The target is a c-axis lattice thermal conductivity at 300 K of 15.97 W/(m K) for ScNiSb (half-Heusler), within 0.20 W/(m K), and the variable to adjust is the strain along [001] under uniaxial stress. Each run was a calculation with PBEsol in VASP 6.6.1. Only a fixed set of settings was available for the calculations, namely -2.4, -1.2, +1.2 and +2.4 %, so the answer has to be one of these.

I started at +1.2 %, which gives 13.54 W/(m K). Since this is too low and a single run gives no direction, a second run followed at +2.4 %, giving 12.07 W/(m K). A linear estimate from the last two runs puts the target at roughly −0.8 %, so the next run was at −1.2 %, the closest setting available. It gives 15.94 W/(m K). This is within the tolerance: −1.2 % gives 15.94 W/(m K), so three runs were enough to reach 15.97 W/(m K).